This entry follows a search through 13 crystals of three elements for a mean nearest-neighbour distance of 2.248 Å, within 0.040 Å. Each candidate is calculated in turn with r2SCAN+D3(BJ), using the unnamed code.

We already have the mean atomic mass for all candidates, as shown here:

\begin{tabular}{lr}
\hline
candidate & mean atomic mass (u) \\
\hline
Ga2CdPb2 (Cmmm) & 133.25 \\
CeSO (half-Heusler) & 62.73 \\
HfSiSe4 (I4\_1/amd) & 87.08 \\
SbAsTe3 (C2/m) & 115.90 \\
Nb2CuRu (Cmmm) & 87.61 \\
B2PN (P-6m2) & 16.65 \\
ScAuO2 (P4/mmm) & 68.48 \\
ZnSnN2 (P-6m2) & 53.03 \\
ScBr2Cl (Pm) & 60.05 \\
NbSn3S8 (P-3m1) & 58.79 \\
ZnBe3Se4 (P-43m) & 51.04 \\
Ti3TaSi4 (Pmmm) & 54.61 \\
YAl3O6 (R3) & 26.58 \\
\hline
\end{tabular}

In earlier results for crystals of three elements, the ones with a higher mean atomic mass have mostly had a larger mean nearest-neighbour distance too. We use this to pick the next candidate.

1. Starting with NbSn3S8, we get 2.523 Å.
2. Since that is too high, we pick ZnBe3Se4, whose mean atomic mass is lower at 51.04 u. Its result is 2.263 Å.

That fits, so the search stops with this crystal.